# Search across crystals of space group I-4m2 for a given isotopically pure lattice thermal conductivity at 300 K

Which of the 12 crystals of space group I-4m2 has an isotopically pure lattice thermal conductivity at 300 K of 17.64 W/(m K), to within 1.00 W/(m K)? The isotopically pure lattice thermal conductivity at 300 K is calculated for one candidate at a time with PET-OMat-S in UPET 0.3.1.

Earlier calculations give the following values of transverse speed of sound for the candidates.

| candidate | transverse speed of sound (km/s) |
|---|---|
| AlGa2SbAs2 | 2.68 |
| AlGa2In2P5 | 3.13 |
| In2BP3 | 2.92 |
| AlGa2In2As5 | 2.52 |
| Ga3In5Sb8 | 1.92 |
| BeCd2Te2Se | 1.91 |
| AlGa2In2Sb5 | 2.09 |
| AlGa2SbP2 | 3.02 |
| AlGa2Sb2P | 2.67 |
| In3AsP2 | 2.45 |
| AlGa2In2N5 | 3.73 |
| AlGa2AsP2 | 3.41 |

Earlier results for crystals of space group I-4m2 show that those with a higher transverse speed of sound mostly have a higher isotopically pure lattice thermal conductivity at 300 K, and this guides the choice of the next candidate. The first candidate is AlGa2In2P5, with a calculated isotopically pure lattice thermal conductivity at 300 K of 30.99 W/(m K). Too high. The next choice is AlGa2SbAs2, whose transverse speed of sound of 2.68 km/s is lower, and it yields 21.00 W/(m K). Drawing a straight line through the two most recent results points to a transverse speed of sound near 2.53 km/s. We therefore try AlGa2In2As5 (2.52 km/s) and obtain 14.98 W/(m K). Linear estimate for the transverse speed of sound at the target: about 2.59 km/s. Nearest remaining candidate: AlGa2Sb2P, at 2.67 km/s, giving 17.24 W/(m K). As this falls within the tolerance, the search ends with this crystal after four runs.